We wish to determine the biaxial strain in the (001) plane that brings the volume per atom of LiInO (P4/mmm) to 12.926 Å³, to within 0.020 Å³. The calculations are made in SIESTA with LDA. The calculations can be carried out only at the following settings: 0, +0.5, +1 and +1.5 %.

A first calculation is made at 0 %. The result is 12.810 Å³. The current value is too low. From physics we expect the following: stretching a crystal usually gives it more volume. Following this, we continue with +0.5 % and obtain 12.927 Å³. This is within the tolerance of the target, so the search ends here after two runs. Interpolation between the runs places the exact value of 12.926 Å³ at about +0.496 %.